The target is a band gap of 1.07 eV for HfWO5 (Pmn2_1), with a tolerance of 0.01 eV. The strain along [100] under uniaxial stress is varied between runs, each calculated with PBE in CP2K. At settings other than -3.6, -2.4, -1.2 and 0 %, no runs could be done.

Starting at -2.4 %, one obtains 1.16 eV. Being too high, the result calls for a change of setting whose direction is not yet known. The run at -1.2 % gives 1.12 eV. A straight line fitted through the two latest points meets the target near +0.3 %. The closest setting available, 0 %, yields 1.07 eV. The result therefore agrees with the target of 1.07 eV within the tolerance, and no further run is needed.